This search goes through 11 crystals of two elements to find one with a longitudinal speed of sound of 7.38 km/s within 0.40 km/s. The calculations use GFN1-xTB in tblite 0.8.0, one crystal at a time. For each candidate, the volume per atom is already known from previous calculations. The values are:

```
candidate    structure  volume per atom (Å³)
BN         zinc blende                   5.9
Si3C5            P-43m                   9.7
BP         zinc blende                  12.0
GeC3             P-4m2                   8.6
SiGe              Pmma                  23.1
AgBr         rock salt                  25.1
CuBr       zinc blende                  24.5
RhRu11            Amm2                  14.1
Nb7Au            Im-3m                  17.8
CuBr          wurtzite                  24.5
SiGe             P-3m1                  23.1
```

The choice of candidates is guided by earlier results for crystals of two elements, in which a larger volume per atom mostly came with a lower longitudinal speed of sound.

The first candidate is Nb7Au, and its longitudinal speed of sound comes out as 4.36 km/s. That is below the target, so we choose BP, whose volume per atom of 12.0 Å³ is smaller. It gives 10.88 km/s. From a linear estimate through the last two results, the target lies near a volume per atom of 15.1 Å³. The closest remaining candidate is RhRu11, at 14.1 Å³, which gives 5.72 km/s. Taken together, the results and the search rule indicate that the wanted crystal should have a volume per atom in the range from 12.0 Å³ to 14.1 Å³. None of the untried candidates has a volume per atom in this range, so the search stops here. Of all crystals computed, RhRu11 came closest, with 5.72 km/s.